The task is to find, among 16 crystals with the zinc-blende structure, a crystal whose volume per atom is 25.80 Å³ within 0.60 Å³. Each candidate is calculated in turn with r2SCAN+D4, using VASP.

Each candidate's mean atomic mass is available in advance, and the values are set out below.

```
candidate	mean atomic mass (u)
PtTe	161.3
PtSe	137.0
HgTe	164.1
CuI	95.2
AlAs	51.0
GaAs	72.3
GaP	50.3
SrO	51.8
InAs	94.9
ZnS	48.7
GaSb	95.7
CdTe	120.0
CdS	72.2
SnTe	123.2
InP	72.9
TiTe	87.7
```

Among crystals with the zinc-blende structure, a higher mean atomic mass has mostly gone with a larger volume per atom in earlier results, and this guides which candidate to try. Starting with CuI, the calculation gives 26.79 Å³. The result is above the target. The next candidate should have a lower mean atomic mass, and TiTe, at 87.7 u, gives 29.83 Å³. With TiTe the value has moved the wrong way, which shows that the mean atomic mass is not the only factor. We carry on with the search. Since the value is too high, we choose CdS, with a lower mean atomic mass of 72.2 u, and obtain 25.21 Å³. That matches the target of 25.80 Å³, so this crystal is the one sought.